Among 9 crystals of space group I-4m2, we look for one whose band gap is 4.1 eV, to within 0.2 eV. Each candidate is calculated in turn with HSE06, using the unnamed code.

For each candidate, the mean nearest-neighbour distance is already known from previous calculations, and the table below gathers them.

```
candidate	mean nearest-neighbour distance (Å)
SrTaNiAs2	2.6611
LuScTa2O8	1.8927
TiSnO4	1.9780
Ga2CuPS2	2.3264
In2AuBiSe2	2.6883
Hf2SiGeO8	1.7537
LuScNb2O8	1.8867
Ti2SiGeO8	1.7225
LuScV2O8	1.7779
```

Earlier results for crystals of space group I-4m2 show that those with a larger mean nearest-neighbour distance mostly have a smaller band gap. This guides the choice of the next candidate. We begin with SrTaNiAs2 and obtain 0.0 eV. To bring the value up, we move to a smaller mean nearest-neighbour distance and take TiSnO4, at 1.9780 Å. The calculation gives 4.0 eV. The result meets the target of 4.1 eV within the tolerance, and this crystal is the one sought.